PBE calculations in the unnamed plane-wave code are used to find the share of N replaced by B at which the lattice parameter b of Ti5C2N3 (C2/m) equals 3.028 Å to within 0.001 Å. Runs are available at 0, 4.76, 11.11 and 16.67 % and at no other settings.

A first calculation at 16.67 % returns 3.044 Å. With the first run at a limit of the range and its value too high, the remaining choices all lie on one side. The run at 11.11 % yields 3.038 Å. Fitting a straight line through the last two runs, we expect the target near 1.8 %. The closest setting available is 0 %, and there the result is 3.024 Å. From the last two results, a linear estimate places the target at roughly 3.2 %. The run at 4.76 %, the nearest available setting, yields 3.030 Å. The search ends without a match. The target of 3.028 Å falls between the results of 0 % and 4.76 %, which are adjacent among the available settings, yet neither comes within the tolerance. Of the two, 4.76 % is closer, at 3.030 Å, and linear interpolation puts the target near 3.2 %.